Candidates are taken from 9 crystals that contain arsenic and calculated one by one with the unnamed code at the r2SCAN level, until one has an effective electron mass within 0.020 mₑ of 1.084 mₑ.

The minimum direct gap of each candidate is known from earlier calculations:

```
candidate    structure  minimum direct gap (eV)
CdSiAs2          I-42d                    1.089
NbAsO4            Pnna                    3.200
In4SbAsP2        I-42m                    0.326
Al3AsP2           P3m1                    2.926
Al3SbAs2            Pm                    1.263
AlIn6As7            Cm                    0.373
B6AsN5              Cm                    1.502
Al2In3As5         Imm2                    0.939
AlGa2In2As5        R3m                    0.360
```

Trend used for selection, valid for crystals that contain arsenic: a larger minimum direct gap usually goes with a larger effective electron mass, according to earlier results.

The first candidate is AlIn6As7. Its effective electron mass is 0.028 mₑ.

Since the value is below the target, NbAsO4 is chosen for its larger minimum direct gap (3.200 eV). Result: 1.079 mₑ.

This crystal fits the search, which ends after two runs.